## Locating a desired maximum zone-centre phonon frequency without LO shift among crystals of the CsCl type

We sought, among 9 crystals of the CsCl type, one with a maximum zone-centre phonon frequency without LO shift of 299.75 cm⁻¹, within 5.00 cm⁻¹. The maximum zone-centre phonon frequency without LO shift was calculated for one candidate at a time, using AM05 in SIESTA 5.4.2.

Known values of the mean atomic mass for all candidates are given in the following table.

```
candidate  mean atomic mass (u)
MgAg                         66
NbMo                         94
ScCu                         54
RuSi                         65
YMg                          57
MgIn                         70
MgMn                         40
CoMo                         77
CoSi                         44
```

Among crystals of the CsCl type, a higher mean atomic mass has mostly gone with a lower maximum zone-centre phonon frequency without LO shift in earlier results. The search was guided by this relation.

With YMg as the first candidate, the maximum zone-centre phonon frequency without LO shift is 236.83 cm⁻¹.

With the value below the target, we turned to MgMn, whose mean atomic mass is lower at 40 u, giving 301.35 cm⁻¹.

The search among crystals stopped here, with the sought crystal identified after two runs.